Target: a mean nearest-neighbour distance of 2.3217 Å for InAgS2 (Ama2), within 0.0040 Å. Setting varied: share of Ag replaced by Cu. Method: SevenNet-0+D3(BJ) in SevenNet. Keep in mind that the calculations are available at 0, 25, 50, 75 and 100 % and at no other settings.

At 0 %, the result is 2.4667 Å.

Starting from an extreme setting, the first result was too high. Settings on that side are exhausted by definition, so we move inward to 50 %. The result there is 2.3475 Å.

Since the last step moved toward the target without reaching it, we go further, to 75 %, and obtain 2.3318 Å.

A linear estimate from the last two runs puts the target near 91 %. We run at 100 %, the closest available setting, and get 2.3223 Å.

That result is close enough to the target, and the search ends.

The table below lists all runs described above, in the order in which they were made.

```
share replaced (%)  mean nearest-neighbour distance (Å)
0                                                2.4667
50                                               2.3475
75                                               2.3318
100                                              2.3223
```